Target: a volume per atom of 12.857 Å³ ± 0.020 Å³ for Y3Sc4InN8 (Pm). Parameter varied: pressure. Method: PBE, VASP. The protocol allows calculations at 0, 1.5, 3 and 6 GPa and at no intermediate or further settings.

The first run is made at 0 GPa and gives 12.966 Å³. The current result is too high. It is known that pressure lowers the volume per atom, so the search moves to 3 GPa, where the value is 12.749 Å³.

Estimate (straight line through the last two runs): about 1.5 GPa. Next run at 1.5 GPa, nearest available. Result: 12.855 Å³. This is within the tolerance, and the search ends.

The table below records every run in the sequence in which it was made.

| pressure (GPa) | volume per atom (Å³) |
|---|---|
| 0 | 12.966 |
| 3 | 12.749 |
| 1.5 | 12.855 |